For Ni4Si3Ge (Pm), the task is to find the biaxial strain in the (001) plane at which the density equals 6.551 g/cm³ to within 0.010 g/cm³. The runs below are PBE calculations done in VASP 6.6.1. The set of allowed settings is limited to -1.5, 0, +1.5 and +3 %.

The search begins with a run at +1.5 %, which gives 6.347 g/cm³. At this point the value is too low. It is known that stretching a crystal usually lowers its density, so the search moves to 0 %. The result there is 6.450 g/cm³. If we draw a straight line through the last two results, it meets the target at roughly −1.5 %. We use the closest setting, −1.5 %, and obtain 6.555 g/cm³. With this result close enough to 6.551 g/cm³, the search ends after three runs.